The lattice thermal conductivity at 300 K of SrO (rock salt) should come to 19.74 W/(m K) (tolerance 0.70 W/(m K)). The pressure is varied, and each setting is calculated with PET-OMAD-S in UPET. Calculations are limited to 0, 3, 6 and 12 GPa.

The first setting tried is 0 GPa, which gives 10.26 W/(m K). Too low on the first run, which already used an extreme setting. The remaining choices all lie on one side. Trying 3 GPa: 14.70 W/(m K). The last two runs, joined by a straight line, put the target near 6.4 GPa. Next is 6 GPa, the nearest available, with 20.02 W/(m K). Target reached, and the search ends after three runs.